Mean nearest-neighbour distance of MnGeO3 (R-3) as a function of pressure

We asked at which pressure the mean nearest-neighbour distance of MnGeO3 (R-3) reaches 1.904 Å, to within 0.003 Å, and answered this with PBEsol calculations in VASP 6.6.1. The setting can take only the values 0, 5, 10, 15 and 20 GPa, and no other values were available for the calculations.

The first run, at 0 GPa, gives 1.919 Å. At this point the value is too high. It is known that pressure usually brings the atoms closer together. Following this, we chose 10 GPa, which gives 1.892 Å.

Fitting a straight line to the last two points gives an estimate of about 5.6 GPa. The next run is at the nearest available setting, 5 GPa, and gives 1.905 Å. This is within the tolerance, so the search is complete.